For TiSi (Cmmm), the question is which biaxial strain in the (100) plane gives a Fermi velocity of 4.07 ×10⁵ m/s, to within 0.02 ×10⁵ m/s. It is answered with PBEsol calculations in FLEUR. Runs can be performed only at 0, +1, +2 and +3 %.

Starting at 0 % gives 4.42 ×10⁵ m/s. Too high at the first, end-of-range setting. That leaves settings on one side only. The next, +2 %, gives 4.17 ×10⁵ m/s. Drawing a straight line through the last two results gives about +2.8 %, so the next run is at +3 %, the nearest setting. It gives 4.08 ×10⁵ m/s. That meets the target of 4.07 ×10⁵ m/s within the tolerance, and the search stops after three runs.